**Search for a target minimum direct gap among crystals of space group P3m1**

Using PBE in CP2K, I went through 10 crystals of space group P3m1 one at a time to find one with a minimum direct gap of 2.57 eV, allowing 0.07 eV. All structures had been relaxed with PBEsol first, and the calculations here were done on those. Each candidate's mean atomic mass was known in advance and is given here.

| candidate | mean atomic mass (u) |
|---|---|
| MgZn5S6 | 45 |
| TiSi3O8 | 22 |
| Y3ScAl4In4N12 | 44 |
| Al2InAs3 | 66 |
| Al5GaAs6 | 55 |
| YScAlN3 | 34 |
| Y2AlGaN4 | 41 |
| TiSi2C3 | 23 |
| AlGa2In3N6 | 50 |
| Si7PbC8 | 31 |

Among crystals of space group P3m1, earlier results showed mean atomic mass and minimum direct gap mostly moving in opposite directions: a higher mean atomic mass usually meant a smaller minimum direct gap. This guided the choice.

1. My first pick was AlGa2In3N6, with a result of 0.51 eV.
2. The result was below the target, so the next candidate needed a lower mean atomic mass. I chose TiSi2C3 (23 u), which gave 1.27 eV.
3. Since the value was too low, I went for TiSi3O8, with a lower mean atomic mass of 22 u. It came out at 4.36 eV.

After three runs, I stopped the search with nothing found. The target was 2.57 eV. The results and the search rule put the wanted mean atomic mass between 22 u and 23 u, and no candidate left untried had a mean atomic mass there. The nearest we got was TiSi2C3, with 1.27 eV.